The aim is to find which of 11 crystals that contain tungsten has an effective hole mass of 0.763 mₑ, within 0.010 mₑ. The effective hole mass is calculated with PBE in GPAW 26.7.0, one candidate at a time. Before these calculations, the structures had been relaxed with PBE+D3(BJ).

Earlier calculations give the band gap of each candidate, as listed in the following table.

| candidate | band gap (eV) |
|---|---|
| WMoSe2S2 (P-6m2) | 0.8 |
| W4Te3Se5 (P3m1) | 0.5 |
| WMoTeSe3 (Pmc2_1) | 0.7 |
| W4SeS7 (P3m1) | 0.7 |
| WMoSe4 (P-3m1) | 0.8 |
| W2MoSe3S3 (Cm) | 0.9 |
| WMoTeSe3 (P2/m) | 0.7 |
| WMoSe4 (P-6m2) | 0.8 |
| W4Se7S (P3m1) | 0.7 |
| WS2 (P6_3/mmc) | 0.9 |
| W4Se7S (Cm) | 0.8 |

Among crystals that contain tungsten, a larger band gap has mostly gone with a smaller effective hole mass in earlier results, and the search makes use of this. The first candidate is W4Se7S (P3m1), whose effective hole mass comes out as 0.966 mₑ. Since the result is above the target, a crystal with a larger band gap is chosen next. This is WMoSe2S2, whose band gap is 0.8 eV, and its result is 0.757 mₑ. That result is within the tolerance, so this is the crystal that was sought.